At which strain along [001] under uniaxial stress does the band gap of Al2O3 (C2/m) come to 4.68 eV, within 0.01 eV? We answer this with calculations using PBEsol in GPAW 26.7.0. Only the settings -2.4, -1.2, 0, +1.2 and +2.4 % were available for the calculations.

The first run, at 0 %, gives 4.56 eV. The result falls short of the target, and one run gives no direction, so the next run is at +1.2 %. It gives 4.50 eV. The straight line through the last two points meets the target at roughly -2.4 %. At -2.4 %, the closest available setting, the result is 4.68 eV. With this result inside the tolerance, we can stop the search.